# Matching the mean nearest-neighbour distance of PdPb2 (I4/mcm) to a target value through the pressure

Calculations with MACE-MPA-0 in MACE 0.3.16 are used to find the pressure at which PdPb2 (I4/mcm) has a mean nearest-neighbour distance of 2.9703 Å, to within 0.0010 Å. No settings other than 0, 0.5, 1 and 1.5 GPa were considered in the runs.

A first run at 0 GPa gives 2.9928 Å. The result is too high, and pressure usually brings the atoms closer together. The next setting is therefore 1 GPa, for which 2.9775 Å is obtained. Linear estimation from the last two results gives about 1.47 GPa. At 1.5 GPa, the nearest setting available, 2.9702 Å is obtained. The target is thus met within the tolerance after three runs.